On the biaxial strain in the (001) plane required for a target density in Cr2FeO4 (spinel)

The aim is to find the biaxial strain in the (001) plane that brings the density of Cr2FeO4 (spinel) to 5.209 g/cm³ within 0.009 g/cm³, using PBEsol calculations performed in the unnamed plane-wave code. The available runs are restricted to the settings -2, -1, 0, +1 and +2 %.

A first calculation at -1 % gives 5.303 g/cm³. As the current value is too high and stretching a crystal usually lowers its density, the search moves to 0 %. The result there is 5.257 g/cm³. A straight line through the last two runs reaches the target at about +1.0 %. The nearest available setting is +1 %, which gives 5.214 g/cm³. This lies within the tolerance, and the search is complete after three runs.